**Identifying single layers that contain selenium with a target electron affinity**

Among 12 single layers that contain selenium, we seek one with an electron affinity of 4.963 eV to within 0.070 eV, calculating the electron affinity with HSE06 in VASP for one candidate at a time. The calculations employ structures relaxed in advance with LDA. The candidates are listed below together with their band gap, as obtained in earlier calculations.

```
candidate  band gap (eV)
Hf3Se5S            1.177
Ge4Se3S            1.401
ZrPtSe4            0.630
ZrSe2              1.007
SnSe               1.505
Bi2Se3             1.476
WMoSe4             2.165
ScInSe3            0.726
Hf4Se5S3           1.225
Cd2SeS             1.303
MnSnP2Se6          1.637
GeSe               1.201
```

Among single layers that contain selenium, previous calculations show that a larger band gap generally accompanies a smaller electron affinity. The selection is informed by this correlation. The search starts with SnSe, yielding 3.359 eV. Since the result lies below the target, the next candidate should have a smaller band gap. The choice is ScInSe3 (0.726 eV), giving 5.935 eV. From a linear estimate through the last two points, the target should lie at a band gap of approximately 1.020 eV. We therefore calculate ZrSe2 (1.007 eV), the nearest remaining candidate, obtaining 4.941 eV. Agreement with 4.963 eV is achieved within the tolerance, identifying this crystal as the one sought.